Which of these 11 crystals of two elements has a density of 7.439 g/cm³, within 0.400 g/cm³? To find out, we calculate the density candidate by candidate, with revPBE in SIESTA.

Each candidate comes with a known mean atomic mass, listed here.

```
candidate    structure  mean atomic mass (u)
TaNb         CsCl type                   137
NiAs       zinc blende                    67
MoO3         ReO3 type                    36
K3Sb          P6_3/mmc                    60
NiAs         rock salt                    67
ZrOs         CsCl type                   141
HfAu2           I4/mmm                   191
TiO2            P3_121                    27
SiSn          wurtzite                    73
PdSn4             Ccce                   116
TiGe            P4/nmm                    60
```

The choice is guided by what earlier results show for crystals of two elements. Within this group, a higher mean atomic mass mostly comes with a higher density.

Our starting candidate is TiGe. Its density turns out to be 5.810 g/cm³.

That lies below the target, so we look for a higher mean atomic mass. The choice is SiSn, whose mean atomic mass is 73 u, and the result is 4.241 g/cm³.

With SiSn, the value moved away from the target rather than towards it. The mean atomic mass alone does not settle the question, so the search continues. We are below the target, and a crystal with a higher mean atomic mass comes next: PdSn4, at 116 u. Its result is 7.461 g/cm³.

This is close enough to the target, so we have found the crystal in question.